## Finding the strain along [0001] under uniaxial stress at which SrSi2Sn2 (P-3m1) reaches a given volume per atom

At which strain along [0001] under uniaxial stress does the volume per atom of SrSi2Sn2 (P-3m1) come to 27.725 Å³, to within 0.020 Å³? We answer this question with PBE calculations in GPAW 26.7.0. Only the settings 0, +0.75, +1.5 and +2.25 % may be used for runs. Intermediate values are not accessible.

We begin at 0 %, which yields 27.348 Å³. Because stretching a crystal usually gives it more volume, a result that is too low tells us on which side of the current setting to look. The next run uses +1.5 % and yields 27.602 Å³. From a linear estimate based on the last two runs, the target should be reached at about +2.23 %. The run at +2.25 %, the nearest possible setting, gives 27.721 Å³. This value is close enough to 27.725 Å³, and the search is complete after three runs.